We looked among 9 films with (110) faces that contain tellurium for one whose electron affinity came to 2.7 eV, within 0.1 eV, calculating one candidate after another with PBE in VASP.

The table below shows the mean nearest-neighbour distance for every candidate, taken from earlier calculations.

```json
[
  {"candidate": "Pb2TeS(110)", "crystal structure": "P4/mmm", "film": "12.6 Å", "mean nearest-neighbour distance (Å)": 2.913},
  {"candidate": "Sn2TeS3(110)", "crystal structure": "Imm2", "film": "10.9 Å", "mean nearest-neighbour distance (Å)": 2.618},
  {"candidate": "Cd3TeSe2(110)", "crystal structure": "–", "film": "13 Å, Te at the surface", "mean nearest-neighbour distance (Å)": 2.673},
  {"candidate": "SnTe(110)", "crystal structure": "rock salt", "film": "4.5 Å", "mean nearest-neighbour distance (Å)": 2.979},
  {"candidate": "Na2Li4Te3(110)", "crystal structure": "–", "film": "8 Å, Li at the surface", "mean nearest-neighbour distance (Å)": 3.001},
  {"candidate": "HgTe(110)", "crystal structure": "zinc blende", "film": "14.1 Å", "mean nearest-neighbour distance (Å)": 2.826},
  {"candidate": "BaTe(110)", "crystal structure": "rock salt", "film": "22.6 Å", "mean nearest-neighbour distance (Å)": 3.482},
  {"candidate": "CsKTe3(110)", "crystal structure": "Cmc2_1", "film": "13.9 Å", "mean nearest-neighbour distance (Å)": 3.170},
  {"candidate": "AlCuTe2(110)", "crystal structure": "I-42d", "film": "4.3 Å", "mean nearest-neighbour distance (Å)": 2.559}
]
```

Previous calculations on films with (110) faces that contain tellurium had shown a tendency for the electron affinity to be smaller when the mean nearest-neighbour distance was larger. That tendency guided which candidate came next.

First came Pb2TeS(110), and its electron affinity turned out to be 3.9 eV. Since the value was above the target, BaTe(110) was tried next, with a larger mean nearest-neighbour distance of 3.482 Å. The result was 2.7 eV. The match was close enough to 2.7 eV, and the search among the crystals ended with this one.